We want the pressure that brings the density of ZrTiSi2 (Pmmm) to 5.084 g/cm³, to within 0.030 g/cm³. Calculations with PET-OMat-S in UPET 0.3.1 are used to find it. Only the settings 0, 4, 8, 12 and 16 GPa can be used for runs.

The search begins with a run at 0 GPa, which gives 4.918 g/cm³.

So far the result is too low, and pressure raises the density. The search therefore moves to 4 GPa, on the side that corrects this, and obtains 5.097 g/cm³.

That is close enough to 5.084 g/cm³ to fall within the tolerance, and the search stops after two runs.